Search among 10 crystals of three elements for a band gap of 1.5 eV (tolerance 0.1 eV). Each candidate run separately, PBEsol+D3(BJ) in VASP. Input structures: relaxed with PBEsol. Listed below: candidates and mean atomic mass (known beforehand).

```json
[
  {"candidate": "AlGa4N5", "structure": "R3m", "mean atomic mass (u)": 37.59},
  {"candidate": "InAu3Se2", "structure": "Pmma", "mean atomic mass (u)": 143.95},
  {"candidate": "LiGaSe2", "structure": "Ima2", "mean atomic mass (u)": 58.65},
  {"candidate": "Cd2AsBr", "structure": "P3m1", "mean atomic mass (u)": 94.91},
  {"candidate": "Ga5InN6", "structure": "Cm", "mean atomic mass (u)": 45.62},
  {"candidate": "Al3InCu2", "structure": "Fmm2", "mean atomic mass (u)": 53.81},
  {"candidate": "MgZn4O5", "structure": "R3m", "mean atomic mass (u)": 36.58},
  {"candidate": "AlGa4As5", "structure": "R3m", "mean atomic mass (u)": 68.05},
  {"candidate": "AlGa4Sb5", "structure": "R3m", "mean atomic mass (u)": 91.47},
  {"candidate": "AlGa4P5", "structure": "R3m", "mean atomic mass (u)": 46.07}
]
```

Among crystals of three elements, those with a higher mean atomic mass have mostly had a smaller band gap in earlier results, so the search uses mean atomic mass as a guide.

1. AlGa4As5 first. Result 0.6 eV.
2. This is too low, so the next candidate has a lower mean atomic mass: AlGa4N5, with 37.59 u. It gives 2.0 eV.
3. A line through the last two points gives mean atomic mass near 48.47 u. AlGa4P5, at 46.07 u, is nearest. Result 1.4 eV.

Accepted as the crystal looked for. Total: three runs.